Question: at what share of B replaced by Ga does the lattice parameter a of AlB3N4 (Amm2) reach 2.7925 Å, within 0.0200 Å? I answered this with PBEsol calculations in VASP. There are no runs outside 0, 33.3, 66.7 and 100 %, so intermediate settings cannot be checked.

The initial calculation at 100 % gives 3.1598 Å. Too high at the extreme setting means the remaining settings are all on one side. The next run uses 66.7 % and returns 3.0196 Å.

From a linear estimate the target lies at about 13 %, so next is 0 %, the closest available. It gives 2.6853 Å. A straight-line estimate through the last two runs gives about 21 %. Running the nearest setting, 33.3 %, yields 2.8054 Å. That is within the tolerance of the target, so the search stops here after four runs.

For reference, here are the runs in the sequence they were done.

| share replaced (%) | a (Å) |
|---|---|
| 100 | 3.1598 |
| 66.7 | 3.0196 |
| 0 | 2.6853 |
| 33.3 | 2.8054 |